### Crystals that contain indium selected by their mean nearest-neighbour distance

Using r2SCAN in the unnamed code, we calculate the mean nearest-neighbour distance of 11 crystals that contain indium one at a time until one reaches 2.44 Å, within 0.02 Å.

The following table gives the mean atomic mass, already available for all candidates.

```
candidate	mean atomic mass (u)
In3Au2Pd (R3m)	140.80
InCuAuSb (P3m1)	124.27
InAlSb2 (R-3m)	96.33
Ga2In5P7 (R3m)	66.45
Ti3In (Cu3Au type)	64.61
In2NiCu (C2/m)	87.97
RbInS2 (I4/mcm)	66.10
AlGaIn2SeS5 (P1)	56.56
Sc2GaInO6 (P-6m2)	37.04
YIn3N4 (Pm-3m)	61.17
LiInAuSn (F-43m)	109.36
```

For crystals that contain indium, earlier results indicate that the mean nearest-neighbour distance is mostly larger where the mean atomic mass is higher. This relation helps in choosing which candidate to try.

For InCuAuSb, the first candidate, the calculated mean nearest-neighbour distance is 2.68 Å.

As the value is too high, the next candidate should have a lower mean atomic mass. For InAlSb2, with 96.33 u, the calculation gives 2.91 Å.

Against the guiding tendency, InAlSb2 ends up further from the target, a reminder that the mean atomic mass is not all that counts. We carry on. As the value is too high, the next candidate should have a lower mean atomic mass. For Sc2GaInO6, with 37.04 u, the calculation gives 2.03 Å.

Fitting a straight line to the last two results places the target at a mean atomic mass of about 64.66 u. Among those left, Ti3In with 64.61 u comes closest, and the calculation returns 2.94 Å.

Drawing a straight line through the two most recent results, the target corresponds to a mean atomic mass of roughly 49.46 u. Of the candidates left, AlGaIn2SeS5 (56.56 u) is nearest, and its result is 2.45 Å.

This crystal is therefore the one being looked for, and the search stops.